The task is to find the share of Ti replaced by Sc at which Ti (hcp) has a bulk modulus of 63.1 GPa. A result within 3.0 GPa counts. We use PBEsol in Quantum ESPRESSO. Our choice is limited to 0, 12.5, 50 and 87.5 %. Any other setting is outside what we can compute.

We begin with a run at 50 %. It returns 78.8 GPa. Too high. We need a second point to see which way the value moves. At 87.5 % it is 62.6 GPa. That meets the tolerance. No further runs are needed. An interpolation between runs puts exactly 63.1 GPa at roughly 86.3 %.